Search over biaxial strain in the (001) plane for a target density of MnFePt6 (P4/mmm)

At which biaxial strain in the (001) plane does the density of MnFePt6 (P4/mmm) come to 17.57 g/cm³, within 0.02 g/cm³? I used PET-OMat-S calculations in UPET to find out. Only the settings 0, +1, +2 and +3 % are open to calculation here.

At +2 %, the first run gives 17.44 g/cm³.

The current value is too low. From physics, stretching a crystal usually lowers its density. The next setting is therefore +1 %, and there the value is 17.57 g/cm³. I accepted this value, since it lies within the tolerance, and made no further runs.